LiGdSO (P4/nmm): solving for the biaxial strain in the (001) plane at a wanted density

Question: at what biaxial strain in the (001) plane does the density of LiGdSO (P4/nmm) reach 5.44 g/cm³, within 0.01 g/cm³? I answered this with MACE-MPA-0 calculations in MACE. The setting can only take the values -1, -0.5, 0, +0.5 and +1 %.

Starting at 0 % gives 5.38 g/cm³.

The last value is too low, and stretching a crystal usually lowers its density. The next setting is therefore −0.5 %, with a result of 5.41 g/cm³.

From a linear estimate the target lies at about −1.00 %, so next is −1 %, the closest available. It gives 5.44 g/cm³.

That is close enough to 5.44 g/cm³ to be within the tolerance, so no further runs are needed.